Finding the share of In replaced by Al that gives GaInAs2 (R3m) a desired lattice parameter c

At which share of In replaced by Al does the lattice parameter c of GaInAs2 (R3m) come to 19.82 Å, within a tolerance of 0.05 Å? To answer this, a series of MACE-MPA-0 calculations was run in MACE. Calculations are available only at 0, 25, 50, 75 and 100 %, so the answer can be given only in terms of these settings.

The search begins at 0 %, where the calculation yields 20.75 Å.

The opening run used a setting at the limit of the range, and its value turned out to be too high. This left only one side of the range open, so the search moved on to 50 %, where the value was 20.29 Å.

Continuing in the same direction, since the last step did not go far enough, the next run at 100 % gives 19.80 Å.

No further calculation is required, as this result already lies within the tolerance.

Interpolation between the calculated points places the setting for exactly 19.82 Å at about 98.0 %.